# Searching crystals of the Cu3Au type for a target elastic constant C12

Using vdW-DF-cx in SIESTA 5.4.2, we calculated the elastic constant C12 for one candidate at a time in order to find which of 10 crystals of the Cu3Au type reaches 254 GPa within 8 GPa. Values of volume per atom for each candidate, taken from earlier calculations, are listed below.

| candidate | volume per atom (Å³) |
|---|---|
| ScGa3 | 17.1 |
| Fe3Pt | 12.4 |
| YPt3 | 16.9 |
| TaIr3 | 14.8 |
| YAl3 | 19.1 |
| ScAl3 | 17.2 |
| YPb3 | 28.3 |
| NbIr3 | 14.7 |
| HfIr3 | 15.2 |
| ScIn3 | 22.5 |

Earlier data for crystals of the Cu3Au type suggest that the volume per atom and the elastic constant C12 vary in opposite directions: where the volume per atom is larger, the elastic constant C12 is mostly lower. The choice of candidates followed this pattern. The initial candidate was HfIr3, whose elastic constant C12 came out at 239 GPa. With the result below the target, the search moved to TaIr3, whose volume per atom is smaller at 14.8 Å³, and obtained 250 GPa. This crystal thus satisfies the target of 254 GPa and concludes the search.